For TiCu (P4/nmm), the biaxial strain in the (001) plane was sought at which the volume per atom equals 13.96 Å³, within 0.02 Å³. The answer was obtained from PBEsol calculations in VASP 6.6.1. Runs can only be carried out at the following settings: 0, +1, +2 and +3 %.

The first run, at +2 %, gave 14.09 Å³. It is known that stretching a crystal usually gives it more volume. With the current value too high, the search was therefore moved to 0 %, where 13.83 Å³ was found.

A linear estimate from the last two runs puts the target at about +1.0 %, so the nearest setting available, +1 %, was used next. It gave 13.95 Å³. This agrees with the target of 13.96 Å³ within the tolerance. In total, three runs were made.

A complete list of the runs is given below, in chronological order.

```
strain (%)  volume per atom (Å³)
2                          14.09
0                          13.83
1                          13.95
```